Question: which of 12 crystals of space group R-3m reaches a density of 4.91 g/cm³, to within 0.10 g/cm³? Candidates are run one after another with rVV10 in the unnamed plane-wave code. The table below gives the known mean atomic mass of each candidate.

```
candidate    mean atomic mass (u)
Bi2Te3                      160.2
Zr2AlRh4Sb                   92.9
CdCN2                        38.1
Bi2Sb2S3                    108.2
Ge2C3                        36.3
Ga2GeTe4                    103.2
Sc2Te2Se                     84.8
AlAuBr4                      90.6
PbAs2Te2Se2                 110.0
Ga2Te2Se                     94.7
As2Te2Se                     96.8
In3Ge2                       97.9
```

The choice is guided by earlier results for crystals of space group R-3m, where the density is mostly higher when the mean atomic mass is higher.

First up is Bi2Te3. Its density comes out at 7.35 g/cm³. That is too high, so next comes a crystal with a lower mean atomic mass: AlAuBr4, at 90.6 u. It gives 5.69 g/cm³. Since that is too high, we pick Sc2Te2Se, whose mean atomic mass is lower at 84.8 u. Its result is 5.02 g/cm³. Too high. We move to a lower mean atomic mass and try CdCN2 (38.1 u), which gives 4.65 g/cm³. This search comes up empty. The results from four runs and the selection rule put the wanted mean atomic mass between 38.1 u and 84.8 u, and no remaining candidate has a value in that span. For reference, the closest was Sc2Te2Se at 5.02 g/cm³.